### Finding a match for a specified density of states near the Fermi level among films that contain rhodium

To find a crystal among 8 films that contain rhodium whose density of states near the Fermi level equals 0.528 states/eV per atom within 0.050 states/eV per atom, we calculated the density of states near the Fermi level candidate by candidate using PBE in VASP.

Values of the mean nearest-neighbour distance for all candidates are available from earlier calculations and are listed below.

```
candidate       crystal structure                     film  mean nearest-neighbour distance (Å)
TiAlRh2(110)                    –   8 Å, Ti at the surface                                2.575
PtRhIr(0001)                    –  14 Å, Ir at the surface                                2.690
Pd2Rh(100)                   C2/m                   20.2 Å                                2.709
RhGe(001)                       –  10 Å, Ge at the surface                                2.468
NiRh3Si4(010)                   –   9 Å, Ni at the surface                                2.349
Al3NiRhIr(110)               P4mm                    4.2 Å                                2.522
Ni2Rh3(100)                  C2/m                    7.5 Å                                2.538
RhRu3(010)                   Pmmn                    4.3 Å                                2.544
```

Earlier results for films that contain rhodium show that those with a larger mean nearest-neighbour distance mostly also have a higher density of states near the Fermi level, and this trend guided the choice among the candidates.

We began with PtRhIr(0001), for which the calculation yields 1.667 states/eV per atom.

This is above the target, so we turned to a crystal with a smaller mean nearest-neighbour distance, namely Al3NiRhIr(110) (2.522 Å), which gives 0.587 states/eV per atom.

As the value lies above the target, the search continued with RhGe(001), which has a smaller mean nearest-neighbour distance of 2.468 Å and gives 0.558 states/eV per atom.

The crystal thus meets the target of 0.528 states/eV per atom within the tolerance and is the one the search was aimed at.